Search over 12 crystals that contain calcium. Target formation energy: −1.63 eV/atom within 0.10 eV/atom. Each candidate is a separate PBE calculation in SIESTA 5.4.2.

Table of volumes per atom, one per candidate, from earlier calculations:

| candidate | volume per atom (Å³) |
|---|---|
| Sr2Ca2Bi2O (Imm2) | 29.9 |
| Ca3SiO (Pm-3m) | 21.1 |
| Ca6GaAu (C2/m) | 32.8 |
| BaCaCu2O4 (Amm2) | 15.1 |
| CaGaSnH (P3m1) | 20.9 |
| Ca2PdCl2O2 (I4/mmm) | 17.6 |
| SrCaZr2O6 (P4/mmm) | 14.4 |
| CaZnW2O8 (P2) | 12.5 |
| BaCa2F6 (P-3m1) | 16.1 |
| Ca2RuO4 (I4/mmm) | 12.8 |
| CaGe2O5 (P-1) | 11.9 |
| CaMgGe4O10 (P1) | 11.5 |

Guide for this search: among crystals that contain calcium, those with a larger volume per atom mostly have a higher formation energy. This comes from earlier results. The search starts with Ca2RuO4, which gives −2.15 eV/atom. The value is too low, so the search moves to a larger volume per atom. BaCa2F6 has 16.1 Å³, and its result is −4.06 eV/atom. BaCa2F6 went the wrong way. So the volume per atom alone does not decide the result. The search continues. Since the result is too low, Ca6GaAu is chosen for its larger volume per atom (32.8 Å³). It gives −0.29 eV/atom. The result is above the target. Ca3SiO has a smaller volume per atom (21.1 Å³) and is tried next. It gives −1.56 eV/atom. The target was −1.63 eV/atom. This crystal meets it. No further candidates are needed.